### Finding a crystal with a target volume per atom among crystals that contain aluminium

The aim is to find, among 11 crystals that contain aluminium, a crystal whose volume per atom is 21.7 Å³ to within 0.5 Å³. The volume per atom was computed with vdW-DF-C09 in SIESTA, one candidate at a time. Before the search, the mean atomic mass of each candidate was already available. It is listed below.

| candidate | mean atomic mass (u) |
|---|---|
| AlIr (CsCl type) | 110 |
| BaAl4 (I4/mmm) | 49 |
| Al2TeSe (P6_3mc) | 65 |
| BaZrAl4Si3Ge (Pm) | 49 |
| BaZrAl4Ge4 (P2/m) | 63 |
| Sr3LaTaAl3O12 (Amm2) | 43 |
| CaAl2 (cubic Laves) | 31 |
| La2ScAlO6 (R-3) | 45 |
| Al4CoNi2Rh (Pmmm) | 48 |
| Ga3AlAs4 (P-43m) | 67 |
| HfAlGaMoO8 (Cm) | 42 |

For crystals that contain aluminium, earlier results indicate that the volume per atom is mostly larger where the mean atomic mass is higher. The choice of candidates follows this trend.

Starting with CaAl2, we obtain a volume per atom of 21.0 Å³. Since the result is too low, we moved to a higher mean atomic mass and calculated HfAlGaMoO8 (42 u), obtaining 12.4 Å³. The rule of thumb fails for HfAlGaMoO8, whose result lies further from the target. The mean atomic mass alone does not determine the outcome, so we proceed with further candidates. Since the result is too low, we moved to a higher mean atomic mass and calculated Ga3AlAs4 (67 u), obtaining 23.4 Å³. The linear estimate based on the last two results is a mean atomic mass of about 63 u. We therefore calculated BaZrAl4Ge4, whose mean atomic mass of 63 u is the closest among those left, and obtained 21.6 Å³. The search is complete: this is the crystal being looked for.